**Search over biaxial strain in the (010) plane for a target volume per atom of Ba2HfTiO6 (Pmm2)**

The aim was to find the biaxial strain in the (010) plane at which the volume per atom of Ba2HfTiO6 (Pmm2) reached 13.593 Å³, within 0.060 Å³. This was determined by calculations with MACE-MPA-0 in MACE. Runs were possible only at the following settings: -3, -1.5, 0, +1.5 and +3 %.

The first run, at 0 %, gave 14.186 Å³. The current value was too high, and because stretching a crystal usually gives it more volume, the search turned to the side this implied. At -1.5 % the result was 13.904 Å³. Drawing a straight line through the two most recent results gave an estimate of about -3.2 %. At -3 %, the nearest setting available, the value was 13.629 Å³. As this was within the tolerance, the search stopped at that point.